The goal is a crystal with a mean nearest-neighbour distance of 3.120 Å, within 0.010 Å, from a pool of 10 crystals that contain indium. Calculations with r2SCAN, run in VASP, check the candidates one by one. For each candidate, the table below gives its mean atomic mass, which is known beforehand.

```
candidate	mean atomic mass (u)
InAgBi (Imm2)	143.9
In8P7N (P3m1)	71.8
GaIn2AsP2 (Imm2)	72.7
In3As2P (Imm2)	87.5
In2PN (P3m1)	68.7
In2AsP (Cm)	83.9
GaIn3P4 (R3m)	67.3
In3Ni2Au3Pd4 (P3m1)	123.2
InCu (WC type)	89.2
AlIn2Sb3 (Pm)	103.7
```

Earlier results for crystals that contain indium show that those with a higher mean atomic mass mostly have a larger mean nearest-neighbour distance. This guides the choice of the next candidate. For GaIn2AsP2, the first candidate, the result is 2.444 Å. The value is below the target, so the next choice is InAgBi, with a higher mean atomic mass of 143.9 u, and it gives 3.119 Å. That is close enough to the target to end the search, after two runs, with this crystal.